A target isotopically pure lattice thermal conductivity at 300 K among crystals of space group P-4m2

To find which of 10 crystals of space group P-4m2 reaches an isotopically pure lattice thermal conductivity at 300 K of 29 W/(m K) within 1 W/(m K), the candidates are calculated one by one with PBEsol in the unnamed plane-wave code.

Listed below is the mean atomic mass of each candidate, which is already known.

```
candidate   mean atomic mass (u)
In3AsP2                    80.22
Al2GaInP4                  45.30
Al2GaInSb4                 90.69
GaAlAs2                    61.64
AlGaIn2As4                 78.25
InCuSe2                    84.08
Cd4Te3Se                  113.93
Zn4Te3Se                   90.41
Hg4Te3Se                  158.02
ZnSnAs2                    83.48
```

Within crystals of space group P-4m2, earlier results show that the isotopically pure lattice thermal conductivity at 300 K is mostly lower where the mean atomic mass is higher. This tendency guides the selection.

First, InCuSe2 is calculated, giving an isotopically pure lattice thermal conductivity at 300 K of 9 W/(m K).

To bring the value up, the next candidate is Al2GaInP4, whose mean atomic mass is lower at 45.30 u. The result is 30 W/(m K).

With this result inside the tolerance, the search among crystals ends after two runs.